**Candidates from crystals that contain hafnium with a target formation energy**

The aim is to find, among 8 crystals that contain hafnium, one with a formation energy of −0.5366 eV/atom, within 0.0800 eV/atom. Candidates are calculated one by one with PBEsol in Quantum ESPRESSO.

Candidates and their volume per atom, from prior calculations:

| candidate | volume per atom (Å³) |
|---|---|
| ZrHf2AsC (R3m) | 17.3 |
| HfAl2PbO6 (I-42m) | 10.3 |
| Zr4HfSe10 (I4/m) | 22.9 |
| ZrHfGe2O6 (R3m) | 14.0 |
| ZrHfW2Mo2 (Imm2) | 17.8 |
| HfCd2SnO6 (R3) | 12.5 |
| HfAuSiP (P4/nmm) | 16.5 |
| HfTi3Si4 (Pmmm) | 14.9 |

Trend from earlier results, limited to crystals that contain hafnium: larger volume per atom, mostly higher formation energy. Candidates are picked accordingly. Starting with ZrHfW2Mo2 gives a formation energy of −0.1467 eV/atom. Since the value is above the target, a candidate with a smaller volume per atom follows: HfAuSiP, at 16.5 Å³. Result: −0.5147 eV/atom. It matches the target of −0.5366 eV/atom. Search complete after two runs.